**Picking one crystal from crystals that contain magnesium by its transverse speed of sound**

The question is which of 10 crystals that contain magnesium reaches a transverse speed of sound of 2.182 km/s, within 0.060 km/s. Candidates are calculated one after another using PBEsol in the unnamed plane-wave code.

Earlier calculations give the mean nearest-neighbour distance of every candidate:

```json
[
  {"candidate": "MgCuP", "structure": "P6_3/mmc", "mean nearest-neighbour distance (Å)": 2.446},
  {"candidate": "Mg4Te3S", "structure": "Cm", "mean nearest-neighbour distance (Å)": 2.621},
  {"candidate": "Mg3ZnSe4", "structure": "P-43m", "mean nearest-neighbour distance (Å)": 2.501},
  {"candidate": "NaMgSb", "structure": "P4/nmm", "mean nearest-neighbour distance (Å)": 2.978},
  {"candidate": "MgTiZnSnO6", "structure": "R3", "mean nearest-neighbour distance (Å)": 1.953},
  {"candidate": "MgZn2O3", "structure": "P3m1", "mean nearest-neighbour distance (Å)": 1.970},
  {"candidate": "ThMg2", "structure": "cubic Laves", "mean nearest-neighbour distance (Å)": 3.163},
  {"candidate": "MgZnSiGeP4", "structure": "I-4", "mean nearest-neighbour distance (Å)": 2.313},
  {"candidate": "MgZnGeSnO6", "structure": "R3", "mean nearest-neighbour distance (Å)": 1.951},
  {"candidate": "CaMg2As2", "structure": "P-3m1", "mean nearest-neighbour distance (Å)": 2.720}
]
```

For crystals that contain magnesium, earlier calculations found a lower transverse speed of sound mostly where the mean nearest-neighbour distance is larger. The next candidate is picked on that basis.

Starting with MgZnSiGeP4: 3.513 km/s. The value lies above the target. A larger mean nearest-neighbour distance is called for, and ThMg2, at 3.163 Å, gives 1.790 km/s. Following a straight line through the last two results, a mean nearest-neighbour distance of about 2.970 Å should fit. NaMgSb, with 2.978 Å, is the nearest remaining and gives 2.170 km/s. That matches the target of 2.182 km/s within the tolerance. Search done after three runs.